Using VASP at the PBE level, we searched for the biaxial strain in the (001) plane giving LiInO2 (I4_1/amd) an electronic permittivity of 4.48, within 0.01. Calculations can only be run at the following settings: -1.2, 0, +1.2 and +2.4 %.

We started at −1.2 %, which gives 4.35.

Starting from an extreme setting gave a value below the target. That leaves only the settings on one side, and +1.2 % comes next, at 4.49.

This is close enough to 4.48, and the search ends after two runs.